# Finding a suitable band gap among crystals with the zinc-blende structure

Here the question is which of 8 crystals with the zinc-blende structure reaches a band gap of 1.36 eV, within 0.03 eV. The candidates are calculated with LDA in Elk, one at a time. These calculations start from structures that had been relaxed with PBE, not with the method used for the values themselves.

For each candidate we already know the mean atomic mass, as the following table shows.

```
candidate  mean atomic mass (u)
InSb                        118
HgSe                        140
GaSb                         96
GaP                          50
CdS                          72
InN                          64
CdSe                         96
CuBr                         72
```

Earlier results for crystals with the zinc-blende structure show that those with a higher mean atomic mass mostly have a smaller band gap, and this guides the choice of candidates.

1. The first candidate is InSb, with a band gap of 0.00 eV.
2. That is too low, so the next candidate should have a lower mean atomic mass: GaP, at 50 u. It gives 1.37 eV.

This matches the target within the tolerance, so this crystal is the one we were looking for.